**Band gap across crystals that contain oxygen: finding a suitable candidate**

Using PBE in CP2K, we calculate the band gap of 13 crystals that contain oxygen one by one until we find a value within 0.10 eV of 3.24 eV.

The table below lists the formation energy of each candidate, taken from earlier calculations.

\begin{tabular}{lr}
\hline
candidate & formation energy (eV/atom) \\
\hline
PtRhO4 (Pmmm) & -0.6112 \\
CaSc2TiO6 (R3) & -3.2985 \\
SrCa3O4 (C2/m) & -2.8633 \\
NbWO4 (Cmmm) & -2.1647 \\
BaSrZrNbO6 (F-43m) & -3.0322 \\
Te2SO9 (Cmmm) & -0.0460 \\
Na2WO4 (spinel) & -2.2184 \\
NaNbO3 (R3c) & -2.4846 \\
HfSi2Ge4SnO16 (Cm) & -1.9312 \\
CsAlSO (Imma) & -1.8697 \\
NbAlO4 (P2\_1) & -2.6077 \\
CaTi2PbSO5 (Amm2) & -2.4567 \\
RuSnPb2O6 (P4/mmm) & -1.0317 \\
\hline
\end{tabular}

In earlier results for crystals that contain oxygen, candidates with a higher formation energy mostly showed a smaller band gap. That trend guides the selection here.

1. First up is SrCa3O4, with a calculated band gap of 3.51 eV.
2. That is above the target, so the next candidate should have a higher formation energy: NbAlO4, whose formation energy is -2.6077 eV/atom. It gives 3.28 eV.

That meets the requirement, and this crystal is the one the search was after. The search took two runs.